We look for the biaxial strain in the (0001) plane that gives YAlO3 (P3m1) a maximum zone-centre phonon frequency without LO shift of 722.4 cm⁻¹, within 0.7 cm⁻¹. Each run is a PBEsol calculation in VASP. Runs were possible at a fixed set of settings only. These were -1, 0, +1 and +2 %.

At 0 %, the calculation gives 730.4 cm⁻¹. The result is above the target. We need a second point to learn the direction. At −1 %, we get 735.5 cm⁻¹. Fitting a straight line to the last two runs gives about +1.6 %. So the next run is at +2 %. It gives 722.5 cm⁻¹. That meets the target of 722.4 cm⁻¹, so the search is over.